## Controlling the band gap of Ba2TiSnO6 (P4/mmm) with the strain along [001] under uniaxial stress: a worked exercise

The band gap of Ba2TiSnO6 (P4/mmm) depends on the strain along [001] under uniaxial stress. We look for the strain along [001] under uniaxial stress at which it equals 1.858 eV, within 0.010 eV. All runs use PBE in the unnamed plane-wave code. Runs are possible only at the settings -1.2, 0, +1.2 and +2.4 %.

Step 1: run at 0 %. The value is 1.810 eV. That is too low. A single point does not show the trend. A run at +1.2 % gives 1.699 eV. We moved away from the target. The next setting, -1.2 %, lies on the other side. There we get 1.856 eV. That is close enough to 1.858 eV. No further run is needed.